**A search over the pressure for a desired volume per atom in LiMgAs (half-Heusler)**

The aim is to determine the pressure at which the volume per atom of LiMgAs (half-Heusler) reaches 15.8 Å³ to within 0.3 Å³. The question is addressed through calculations with PBEsol in VASP. Runs were possible at 0, 5, 10 and 20 GPa only, and the discussion below is confined to these settings.

Beginning at 0 GPa, the first run returns 19.4 Å³. At 5 GPa, the calculation gives 17.8 Å³. This setting was selected because the preceding value was too high and because pressure lowers the volume per atom.

From the last two runs, a linear estimate gives about 11.3 GPa. Of the available settings, 10 GPa lies closest, and it yields 16.7 Å³. Although the change went the right way, it fell short of the target, so the setting is advanced to 20 GPa. The result there is 15.1 Å³. Although the target of 15.8 Å³ falls between the results obtained for 10 GPa and 20 GPa, which are neighbouring settings, neither result lies within the tolerance. Of the two, 20 GPa comes closest, giving 15.1 Å³. A straight line drawn between the two results would meet the target at roughly 15.6 GPa.

The runs described above are collected in the table below, in the order in which they were carried out.

```
pressure (GPa)  volume per atom (Å³)
0                               19.4
5                               17.8
10                              16.7
20                              15.1
```